Among 10 films that contain boron, we look for one with an ionisation energy within 0.06 eV of 5.32 eV. Calculations with LAK in VASP are run for one candidate at a time. All crystal structures had first been relaxed with PBEsol, and the calculations start from these.

The table below lists the band gap of every candidate, taken from earlier calculations.

| candidate | crystal structure | film | band gap (eV) |
|---|---|---|---|
| B3BiSbAs(11-20) | P3m1 | 7.3 Å | 0.5 |
| AlB2N3(100) | I-4m2 | 8.1 Å | 1.8 |
| BP(110) | zinc blende | 9.6 Å | 1.0 |
| BAs(110) | zinc blende | 16.9 Å | 0.7 |
| AlBN2(11-20) | P3m1 | 8.6 Å | 3.1 |
| B3AsP2(110) | – | 10 Å, As at the surface | 1.0 |
| LiBeBO3(010) | P-1 | 11.9 Å | 5.2 |
| BN(110) | zinc blende | 6.4 Å | 3.1 |
| B2PN(11-20) | R3m | 8.7 Å | 0.7 |
| AlB3PN3(010) | Cm | 7.0 Å | 1.3 |

In films that contain boron, as earlier results show, the ionisation energy is mostly higher where the band gap is larger. This points to which candidate to take.

The first candidate is BP(110), with an ionisation energy of 5.90 eV. To bring the value down, we pick a crystal whose band gap is smaller: B3BiSbAs(11-20), at 0.5 eV. The result is 4.75 eV. To bring the value up, we pick a crystal whose band gap is larger: BAs(110), at 0.7 eV. The result is 5.33 eV. Since this result lies within the tolerance, this crystal is the one sought.